# Pressure as a control on the change in volume per atom of TaNb2V2N5 (R3m)

This search looks for the pressure that brings the change in volume per atom of TaNb2V2N5 (R3m) to -0.64 % within 0.09 %. All runs use PBE in VASP. Only the settings 2, 4, 6 and 8 GPa were available for the runs.

At 8 GPa, the first run yields -2.44 %.

With the first setting already at the limit of the range and its result too low, every remaining candidate lies on one side. Next in line is 4 GPa, with a result of -1.26 %.

Linear estimation from the last two runs gives about 1.9 GPa. At 2 GPa, the closest setting available, the result is -0.64 %.

That result lies close enough to -0.64 %, so no further run is needed.